Using r2SCAN in VASP, we compute the minimum direct gap of 12 crystals of space group Cm that contain nitrogen one by one until a candidate reaches 1.1 eV within 0.1 eV. The crystal structures come from a prior relaxation with PBE.

The following table gives the known mean atomic mass of each candidate.

| candidate | mean atomic mass (u) |
|---|---|
| Al3Ga4InN8 | 36.7 |
| YSc2AlIn2N6 | 43.3 |
| Al6Ga2P7N | 33.3 |
| Y2Sc3InN6 | 42.6 |
| YAl2In2N5 | 44.3 |
| YAl2Ga3N6 | 36.3 |
| ZrTi5N4O6 | 30.2 |
| YAl3Ga2N6 | 32.8 |
| YGaIn2N4 | 55.5 |
| Ga2InN3 | 49.4 |
| AlB7N8 | 13.4 |
| Y3Al3In2N8 | 43.1 |

The choice of candidates follows a trend seen in earlier results for crystals of space group Cm that contain nitrogen. In these, a higher mean atomic mass usually comes with a smaller minimum direct gap.

1. YAl2In2N5 comes first, with a calculated minimum direct gap of 1.7 eV.
2. The result lies above the target, which points to Ga2InN3 with its higher mean atomic mass of 49.4 u. It yields 1.1 eV.

The value matches the target of 1.1 eV within the tolerance, so this crystal ends the search after two runs.